This search runs through 14 crystals of space group P1 one at a time, calculating the formation energy with PBE in VASP, until one gives -2.3137 eV/atom within 0.0800 eV/atom. For each candidate, the mean atomic mass is known in advance. The table lists it.

```
candidate       mean atomic mass (u)
Al4Ga3InN8                      34.0
ZrTiSi2N4O2                     28.3
GeSnTeSe                        99.5
AlGaInSb3                       96.1
Sc2Al3InN6                      30.8
Mg3ZnSi2Ge2N8                   28.2
ScAl2InN4                       33.7
Al3In5O12                       42.4
CsRbSb4S8                       68.7
CsSrCl3                         65.4
Zn4SiGeSn2N8                    44.5
Al5GaIn2O12                     31.3
Li2Al2SiGe3O12                  25.3
AlGa2In3AsP5                    61.7
```

Previous results on crystals of space group P1 indicate that the formation energy is mostly higher when the mean atomic mass is higher. This trend directs the search. For ZrTiSi2N4O2, the first candidate, the formation energy is -1.7430 eV/atom. Too high. A crystal with a lower mean atomic mass is chosen, Li2Al2SiGe3O12 (25.3 u), and gives -2.2576 eV/atom. The crystal meets the criterion, so no further candidate is needed. Total: two runs.